# Finding the pressure that gives Ca2TaBiO6 (I4/m) a chosen mean nearest-neighbour distance

For Ca2TaBiO6 (I4/m), we search for the pressure that brings the mean nearest-neighbour distance to 2.0881 Å, accepting any result within 0.0010 Å. All runs use optB88-vdW in CP2K. Runs are available at 0, 2, 4 and 8 GPa and at no other settings.

Starting at 0 GPa, we get a result of 2.1146 Å. The value obtained so far is too high. Since pressure usually brings the atoms closer together, the next run uses 4 GPa, which gives 2.1003 Å.

Fitting a straight line through the last two runs, we expect the target near 7.4 GPa. The closest setting available is 8 GPa, and there the result is 2.0876 Å. With this result inside the tolerance, we stop after three runs.